Finding the pressure that gives Ag2Pd (Immm) a wanted mean nearest-neighbour distance

The task: find the pressure at which Ag2Pd (Immm) has a mean nearest-neighbour distance of 2.836 Å, to within 0.003 Å. Each run is a PBE calculation in VASP 6.6.1. The choice is limited to 0, 3, 6 and 9 GPa, the only settings at which runs can be made.

At 6 GPa, the first result is 2.816 Å. The current value is too low. Since pressure usually brings the atoms closer together, we choose 3 GPa, and the result is 2.835 Å. The result is within the tolerance, so no more runs are needed. The search took two runs.